Here is how I searched 15 point defects in crystals that contain nitrogen for a change in volume per atom of 2.3 %, within 0.2 %. The runs used PBE in VASP, one candidate at a time.

Here is the distance to the site's neighbours of each candidate from earlier calculations.

\begin{tabular}{lrrr}
\hline
candidate & crystal structure & defect & mean distance to neighbours (Å) \\
\hline
Al2PN & R3m & 7.14\% Si & 1.81 \\
Y2Sc2InN5 & R3m & 12.5\% Ti & 2.23 \\
Ti5C2N3 & C2/m & W-doped, cell of 30 atoms & 2.16 \\
BN & I-4m2 & S-doped, −2\% biaxial strain in the (001) plane, cell of 32 atoms & 1.79 \\
ScN & rock salt & Gd-doped, cell of 32 atoms & 2.35 \\
AlGa2As2N & Imm2 & Bi-doped, cell of 30 atoms & 2.64 \\
YSc4N5 & R-3m & C-doped, cell of 30 atoms & 2.31 \\
GaN & zinc blende & Si-doped, cell of 32 atoms & 1.80 \\
ZnSiN2 & R3m & Cu-doped, cell of 28 atoms & 2.00 \\
Sc2AlInN4 & C2/m & Sr-doped, cell of 32 atoms & 2.45 \\
Sc3InN4 & P4/mmm & C-doped, cell of 32 atoms & 2.29 \\
ScAlGa2N4 & P3m1 & Hf-doped, cell of 32 atoms & 2.05 \\
Ti3CN2 & P-3m1 & 16.7\% Mo & 2.18 \\
ZnSnN2 & R3m & Al-doped, cell of 28 atoms & 1.93 \\
NaYZnN2 & I4mm & Au-doped, cell of 25 atoms & 2.03 \\
\hline
\end{tabular}

For point defects in crystals that contain nitrogen, earlier results show a clear trend. A larger distance to the site's neighbours usually means a larger change in volume per atom. So I picked candidates with that in mind.

First up was Cu-doped ZnSiN2. The result was -0.6 %. That is too low, so I picked a crystal with a larger distance to the site's neighbours: Gd-doped ScN, at 2.35 Å. It gave 2.3 %. This one fits, so I stopped here.